Among 13 crystals of four elements, I look for one whose formation energy is -0.7257 eV/atom within 0.1000 eV/atom. Each candidate gets its own PBEsol calculation in VASP.

The volume per atom of each candidate is known from earlier calculations and is listed below.

| candidate | structure | volume per atom (Å³) |
|---|---|---|
| ZrCuMoO6 | P4_2nm | 11.42 |
| Rb2KTaO8 | I-42m | 15.98 |
| NbFeSe2O2 | Cmmm | 15.56 |
| Al2In2As3P | Pmm2 | 24.70 |
| MgGa2SiAs4 | Aem2 | 23.09 |
| W2MoS6O3 | Cmmm | 22.61 |
| TaVBe2P2 | P-6m2 | 11.51 |
| HfTi2WO8 | Pm | 11.11 |
| BaSrHf2S6 | P-6m2 | 23.69 |
| Ba3ZrTi2O9 | Cmm2 | 13.51 |
| LaRh2B2C | I4/mmm | 12.69 |
| Mg2Cd2TeSe3 | C2 | 28.68 |
| AlGa4In3Sb8 | Pm | 30.90 |

The choice follows what earlier results show for crystals of four elements, namely that the formation energy tends to rise with the volume per atom.

1. My first run is for Rb2KTaO8, and the result is -1.5110 eV/atom.
2. Below the target. A crystal with a larger volume per atom comes next, W2MoS6O3 with 22.61 Å³, giving -0.7469 eV/atom.

With this crystal the search is complete after two runs.